Search over thickness of a film with (10-10) faces for a chosen electron affinity of CdTe (wurtzite)

This search looks for the thickness of a film with (10-10) faces at which the electron affinity of CdTe (wurtzite) equals 4.5 eV within 0.1 eV. Each run is an LDA calculation in GPAW. Before these calculations, I relaxed the crystal structures with PBEsol. In this workflow I am limited to the settings 4, 7.9, 11.9 and 15.8 Å.

The run at 4 Å comes first and gives 3.9 eV.

Run one was made at the extreme setting and fell short of the target. With the remaining settings all on one side, 7.9 Å came next. Its result was 4.2 eV.

The last step went the right way but not far enough, so I run further on at 15.8 Å. It gives 4.5 eV.

That is within the tolerance, so the search stops here.